Finding the strain along [110] under uniaxial stress that gives Nb3Au (Pm-3n) a target volume per atom

Here the goal is a volume per atom of 17.278 Å³ for Nb3Au (Pm-3n), to within 0.010 Å³, by adjusting the strain along [110] under uniaxial stress. I did the calculations with PBEsol in VASP. The only settings I can do runs at are 0, +1.5, +3 and +4.5 %.

First I tried +4.5 %. That gives 17.504 Å³. The current value is too high. I went to +1.5 % because stretching a crystal usually gives it more volume, and that run returned 17.344 Å³. The straight line through the last two results hits the target around +0.3 %. The closest setting is 0 %, and that gives 17.278 Å³. Since this is within the tolerance, I ended the search here.